The volume per atom of Co2NiSi6 (P-3m1) as a function of biaxial strain in the (11-20) plane

This exercise finds the biaxial strain in the (11-20) plane giving Co2NiSi6 (P-3m1) a volume per atom of 13.30 Å³, within 0.03 Å³. All runs are PBE calculations in VASP 6.6.1. Only the settings -1.2, 0, +1.2 and +2.4 % are available for runs.

The search begins at 0 %, with a result of 12.93 Å³. The value so far is too low. Since stretching a crystal usually gives it more volume, the next run uses +1.2 %. It gives 13.12 Å³. The last two runs define a line that meets the target near +2.3 %. Running at +2.4 %, the nearest setting, gives 13.31 Å³. The value is close enough to the target, so the search ends after three runs.